To pin down the biaxial strain in the (110) plane at which SnO2 (rutile) had a mean nearest-neighbour distance of 2.0399 Å, within 0.0020 Å, a series of rigid-ion Morse runs was made in LAMMPS. Only a fixed set of settings was available for the simulations: -2, -1, 0, +1 and +2 %.

The initial run was made at −1 % and gave 2.0312 Å. The value so far was too low. Since stretching a crystal usually moves its atoms apart, the next run used +1 %, which gave 2.0477 Å. A straight line through the last two runs reached the target at about +0.1 %. The nearest available setting was 0 %, which gave 2.0393 Å. This result fell within the tolerance, so no further runs were needed. In all, the search took three runs.

All of these runs are collected in the following table, in the order they were carried out.

```json
[
  {"strain (%)": -1, "mean nearest-neighbour distance (Å)": 2.0312},
  {"strain (%)": 1, "mean nearest-neighbour distance (Å)": 2.0477},
  {"strain (%)": 0, "mean nearest-neighbour distance (Å)": 2.0393}
]
```